Target: a formation energy of -0.660 eV/atom, within 0.040 eV/atom, among 11 crystals that contain iodine. Each candidate is calculated in turn using PET-OMat-S in UPET. Below is the mean nearest-neighbour distance of each candidate, taken from earlier calculations.

| candidate | mean nearest-neighbour distance (Å) |
|---|---|
| Li2PdI6 (I4/mmm) | 2.9607 |
| Cs2SnI4Br2 (I4/mmm) | 3.1111 |
| AgHgSI (Pmma) | 2.5946 |
| Ti2PI (P-6m2) | 2.6004 |
| CsSnI2Cl (Pmmm) | 3.2374 |
| NaScI2N2 (P4/mbm) | 2.3065 |
| Cs2PtI6 (Fm-3m) | 3.0350 |
| CsPbI3 (P4/mbm) | 3.3833 |
| Cd2AsI (P-6m2) | 2.9543 |
| Na2CaIN (P4/mmm) | 2.6289 |
| CsSrI3 (cubic perovskite) | 3.5074 |

In crystals that contain iodine, as earlier results show, a lower formation energy mostly accompanies a larger mean nearest-neighbour distance. The search uses this as a guide.

1. First comes Cs2SnI4Br2. Its formation energy is -1.171 eV/atom.
2. Too low, so the search moves to a smaller mean nearest-neighbour distance and takes Na2CaIN, with 2.6289 Å. The result is -0.652 eV/atom.

This crystal is the one sought, and the search ends.